# The band gap of crystals that contain scandium and the search for a target value

We search 13 crystals that contain scandium for a band gap of 2.692 eV, within 0.100 eV, and calculate the band gap for one candidate at a time with LDA in VASP. The table below lists the formation energy for each candidate, taken from earlier calculations.

| candidate | formation energy (eV/atom) |
|---|---|
| YScGa10Ni2 (Pmmm) | -0.514 |
| LiScO2 (P6_3/mmc) | -3.184 |
| YScAl2N4 (P2/m) | -1.737 |
| Sc2CdS4 (Aem2) | -1.377 |
| La2ScAlO6 (P4/mmm) | -3.747 |
| ScAl2GaN4 (Pm) | -1.497 |
| Ba2ScNbO6 (Fm-3m) | -3.545 |
| ScBN2 (P-62m) | -1.105 |
| YScGa10Co2 (Pmmm) | -0.535 |
| ScAl4InN6 (Cm) | -1.471 |
| Sc2GeTe2Se2 (Imm2) | -0.991 |
| ScAl3 (Cu3Au type) | -0.504 |
| Sc2GaN3 (I4/mmm) | -1.610 |

Among crystals that contain scandium, a higher formation energy mostly goes with a smaller band gap, according to earlier results. This guides which candidate I pick next.

For the first candidate, YScAl2N4, we obtain 0.475 eV. To raise the result, we look for a crystal with a lower formation energy. Ba2ScNbO6, at -3.545 eV/atom, gives 2.693 eV. This matches 2.692 eV within the tolerance, so the search ends here after two runs.